# Which share of In replaced by Al yields the wanted film height for In2TeSe (single layer)

At what share of In replaced by Al does In2TeSe (single layer) have a film height of 5.33 Å, within 0.03 Å? PET-MAD-S 1.6 runs in UPET 0.3.1 are used to find out. The available settings are 0, 33.3, 66.7, 83.3 and 100 %, and nothing in between can be run.

At 33.3 %, the first result is 5.45 Å. The value exceeds the target. To find the direction, a second run is made at 83.3 %. Result: 5.23 Å. By a linear estimate, the target lies near 61 %. The next run uses the nearest setting, 66.7 %, and returns 5.35 Å. Here the search ends, since the result is within the tolerance.